Which of the crystals of two elements has the transverse speed of sound we want

Which of 8 crystals of two elements has a transverse speed of sound of 3.53 km/s, to within 0.07 km/s? To find out, the transverse speed of sound is calculated for one candidate at a time with PBEsol in Quantum ESPRESSO 7.5.

Earlier calculations already give the mean nearest-neighbour distance of each candidate, as the table below shows.

```
candidate     structure  mean nearest-neighbour distance (Å)
SnS2              Fd-3m                                 2.58
ZrSi               Pnma                                 2.59
Mg2C       antifluorite                                 2.35
HfAl3            I4/mmm                                 2.81
ZrOs          CsCl type                                 2.81
LaIr2       cubic Laves                                 2.86
VMn           CsCl type                                 2.46
Si7Sn             P-4m2                                 2.39
```

Previous results for crystals of two elements suggest a useful rule: where the mean nearest-neighbour distance is larger, the transverse speed of sound is mostly lower. The search makes use of this.

Beginning with Si7Sn, we obtain a transverse speed of sound of 4.20 km/s. The last result is too high. Going to a larger mean nearest-neighbour distance means SnS2, with 2.58 Å, and its result is 2.50 km/s. Joining the last two results with a straight line gives a mean nearest-neighbour distance of about 2.46 Å for the target, and among the remaining crystals VMn (2.46 Å) lies nearest. Its result is 4.09 km/s. That brings the search to a close, empty-handed. Both the rule used to pick candidates and the results in hand indicate that the crystal sought would have a mean nearest-neighbour distance in the range from 2.46 Å to 2.58 Å. There is, though, no candidate yet to be tried within that range. Across all three runs, the nearest figure was 4.09 km/s, for VMn.